### Setting the mean nearest-neighbour distance of NiRuSi4 (P4/mmm) by biaxial strain in the (110) plane

This section determines the biaxial strain in the (110) plane at which NiRuSi4 (P4/mmm) has a mean nearest-neighbour distance of 2.3701 Å, within 0.0010 Å, using PBE in VASP 6.6.1. Only the following settings are available for the runs: -1.5, 0, +1.5 and +3 %.

Starting at +1.5 %, the calculation yields 2.3834 Å.

So far the value is too high. Since stretching a crystal usually moves its atoms apart, the next setting lies on the side that corrects this, and -1.5 % gives 2.3706 Å.

After two runs, the setting -1.5 % gives 2.3706 Å, which meets the target.